## Search among films that contain zinc for a target electron affinity

Task: find which of 10 films that contain zinc has an electron affinity of 3.33 eV, within 0.04 eV. The electron affinity is calculated for one candidate at a time with revPBE in GPAW 26.7.0. The geometries were taken from a previous relaxation with PBEsol. Earlier calculations give the following values of band gap for the candidates.

\begin{tabular}{lrrr}
\hline
candidate & crystal structure & film & band gap (eV) \\
\hline
MgZnSe2(11-20) & – & 8 Å, Se at the surface & 2.564 \\
MgZn2HgS4(11-20) & P3m1 & 9.8 Å & 1.950 \\
Zn4SeS3(11-20) & P3m1 & 7.7 Å & 2.669 \\
MgZn2O3(010) & Imm2 & 19.4 Å & 1.632 \\
MgZnO2(11-20) & P3m1 & 8.2 Å & 2.208 \\
Mg2ZnS3(11-20) & P-3m1 & 9.1 Å & 1.163 \\
Zn2TeSe(110) & – & 8 Å, Te at the surface & 1.807 \\
Zn2SeO(110) & – & 8 Å, O at the surface & 0.640 \\
Mg2Zn2TeSe3(11-20) & – & 8 Å, Te at the surface & 2.508 \\
ZnHgS2(11-20) & P3m1 & 7.9 Å & 1.691 \\
\hline
\end{tabular}

Earlier results for films that contain zinc show that those with a larger band gap mostly have a smaller electron affinity. This guides the choice of candidates.

Mg2ZnS3(11-20) is calculated first and gives 3.74 eV.

Too high. Moving to a larger band gap, ZnHgS2(11-20) (1.691 eV) is calculated and yields 4.13 eV.

Contrary to the guiding rule, ZnHgS2(11-20) is further from the target. Other factors besides band gap are involved, and the search goes on. Since the result is above target, MgZnSe2(11-20) is chosen for its larger band gap of 2.564 eV. It gives 3.39 eV.

Linear estimate from the last two points: band gap about 2.635 eV. The closest remaining candidate is Zn4SeS3(11-20), at 2.669 eV, which yields 3.33 eV.

The search ends here with this crystal. Total: four runs.